### Determination of the biaxial strain in the (0001) plane at which Zn2TeSe (R3m) reaches a specified minimum direct gap

At which biaxial strain in the (0001) plane does the minimum direct gap of Zn2TeSe (R3m) come to 0.604 eV, to within 0.006 eV? Calculations with AM05 in SIESTA 5.4.2 are used to answer this. The structural parameters on which these values rest were obtained in an earlier relaxation with PBEsol. Calculations are available only at the following settings: -2.4, -1.2, 0, +1.2 and +2.4 %.

A first calculation at 0 % returns 0.680 eV. This is above the target. Since a single run does not show which direction to take, a second run is made at +1.2 %. It gives 0.702 eV. Since the value moved away from the target, the next setting, -2.4 %, is chosen on the other side. The result is 0.601 eV. The result is within the tolerance, so no further run is needed. In total, three runs were made. If the runs are interpolated, a value of precisely 0.604 eV corresponds to a setting of approximately -2.31 %.